Finding a target volume per atom among crystals that contain germanium

The goal is a crystal with a volume per atom of 25.22 Å³. A deviation of up to 0.70 Å³ is accepted. There are 10 crystals that contain germanium to choose from. We calculate them one by one with LDA in SIESTA. We already know the mean atomic mass of every candidate. The values are listed here.

| candidate | structure | mean atomic mass (u) |
|---|---|---|
| GeSn5C4 | R3m | 71.4 |
| Sc4Ge2Te5Se3 | R3m | 85.7 |
| Si3Ge3Sn2 | Pm | 67.4 |
| CaCo2Ge2 | I4/mmm | 60.6 |
| Zr2Si3GeN8 | C2/m | 32.2 |
| GeS | WC type | 52.3 |
| GeBi2Te2Se2 | I-4m2 | 129.1 |
| ZrHfGe2O8 | I-4 | 45.2 |
| Si3Ge2Sn2C3 | R3m | 50.3 |
| CdCu2GeTe4 | I-42m | 102.8 |

Earlier work on crystals that contain germanium shows a trend. A higher mean atomic mass mostly comes with a larger volume per atom. The next candidate is chosen with this in mind. The first candidate is Si3Ge2Sn2C3. Its volume per atom comes out at 16.12 Å³. Too low. The next candidate should have a higher mean atomic mass. Sc4Ge2Te5Se3, at 85.7 u, gives 25.42 Å³. This is the crystal that was looked for. The search took two runs.